Using PBE in GPAW, we look for the biaxial strain in the (010) plane at which the strain normal to the plane of Sr2Si (Pnma) equals 0.53 % to within 0.10 %. The choice is limited to -1.5, -0.75, +0.75 and +1.5 %. Runs at other settings are not possible.

Our starting point is +0.75 %, which gives −0.53 %. The result so far is too low, and a crystal that is stretched in a plane usually gets thinner across it. On that basis the search continues with −1.5 %, which returns 1.11 %.

A straight line through the last two runs reaches the target at about −0.70 %. The nearest available setting is −0.75 %, which gives 0.55 %. With this result inside the tolerance, the search is complete. It took three runs in total.

For reference, every run is collected in the following table in the order it was carried out.

```
strain (%)	normal strain (%)
0.75	-0.53
-1.5	1.11
-0.75	0.55
```